# Search among films that contain gallium for a target ionisation energy

From a set of 11 films that contain gallium, a crystal with an ionisation energy of 4.848 eV, allowing a deviation of 0.080 eV, is to be found. Each candidate is calculated individually in VASP at the PBE level. The geometries are those obtained from an earlier relaxation with PBEsol.

Earlier calculations provide the band gap for each candidate. These values are collected below.

<table>
<tr><th>candidate</th><th>crystal structure</th><th>film</th><th>band gap (eV)</th></tr>
<tr><td>Li3Al2GaO6(010)</td><td>C2/m</td><td>12.8 Å</td><td>3.5</td></tr>
<tr><td>Ga2O3(100)</td><td>C2/m</td><td>11.9 Å</td><td>2.2</td></tr>
<tr><td>Ga5As4P(11-20)</td><td>R3m</td><td>7.9 Å</td><td>1.0</td></tr>
<tr><td>GaInO3(100)</td><td>C2/m</td><td>12.7 Å</td><td>1.9</td></tr>
<tr><td>Sc2AlGa3N6(10-10)</td><td>P31m</td><td>14.8 Å</td><td>2.0</td></tr>
<tr><td>Al4GaAs5(100)</td><td>Imm2</td><td>8.0 Å</td><td>1.1</td></tr>
<tr><td>Ga3AlAs4(11-20)</td><td>P3m1</td><td>10.0 Å</td><td>1.3</td></tr>
<tr><td>Al2GaInN4(100)</td><td>I-4</td><td>11.4 Å</td><td>0.4</td></tr>
<tr><td>AgGaS2(110)</td><td>I-42d</td><td>6.0 Å</td><td>1.8</td></tr>
<tr><td>GaAlAs2(11-20)</td><td>P3m1</td><td>10.0 Å</td><td>1.3</td></tr>
<tr><td>Ga5Sb3As2(11-20)</td><td>R3m</td><td>8.4 Å</td><td>0.7</td></tr>
</table>

The choice of candidates is guided by earlier results for films that contain gallium, in which a larger band gap mostly goes with a higher ionisation energy.

The calculation of GaAlAs2(11-20) is carried out first and gives 5.260 eV. A smaller band gap is sought in the next candidate because the last result lies above the target. This leads to Ga5As4P(11-20), with 1.0 eV, which gives 5.000 eV. From the last two results, a linear estimate points to a band gap of roughly 0.8 eV. Among those left, Ga5Sb3As2(11-20) is closest with 0.7 eV. It returns 4.651 eV. The search was ended at this stage. According to the guiding rule and the values computed so far, a band gap between 0.7 eV and 1.0 eV would be required. None of the untried candidates has a band gap in that range. The closest value, 5.000 eV, was obtained for Ga5As4P(11-20).